## Search among crystals that contain cadmium for a given Fermi velocity

I searched 13 crystals that contain cadmium for a Fermi velocity of 3.955 ×10⁵ m/s within 0.300 ×10⁵ m/s. The Fermi velocity of each candidate was computed individually with LDA in GPAW. The crystal structures were relaxed beforehand with a different method, PBEsol. The search draws on the known mean atomic mass of each candidate, given in this table.

```
candidate  structure  mean atomic mass (u)
Cd3N           P-6m2                    88
CdSiCO          P3m1                    42
SrCd            R-3m                   100
CdFeO2        P4/mmm                    50
CdSiCS          P3m1                    46
CdPt         WC type                   154
MnCdCoSi        P4mm                    64
BaCdSn2         Amm2                   122
BaCdPb2         Amm2                   166
CdAg2Sn      Heusler                   112
CdSnSbCl        Amm2                    97
MnCd2         P4/mmm                    93
Li2TlCd        F-43m                    83
```

Earlier results for crystals that contain cadmium show that those with a higher mean atomic mass mostly have a higher Fermi velocity, and I used this to guide the choice.

1. I began with BaCdPb2, which gave 5.734 ×10⁵ m/s.
2. As the result was above the target, the next candidate needed a lower mean atomic mass. CdPt, with 154 u, gave 6.796 ×10⁵ m/s.
3. Contrary to the rule, CdPt took the value further from the target, which shows that the mean atomic mass alone does not decide. With the result too high, a lower mean atomic mass was called for, and CdAg2Sn (112 u) came next, giving 10.970 ×10⁵ m/s.
4. With CdAg2Sn, the value moved away from the target instead of toward it, so the mean atomic mass cannot be the only factor. To bring the value down, I chose CdSiCO, whose mean atomic mass is lower at 42 u. Its result was 3.041 ×10⁵ m/s.
5. From the last two results, a linear estimate pointed to a mean atomic mass of about 50 u. Among the remaining candidates, CdFeO2 was closest, with 50 u, and its result was 3.515 ×10⁵ m/s.
6. I estimated the required mean atomic mass at about 57 u with a straight line through the last two points. MnCdCoSi, at 64 u, was the closest match left and gave 4.110 ×10⁵ m/s.

With this result inside the tolerance, this crystal is the one sought, found after six runs.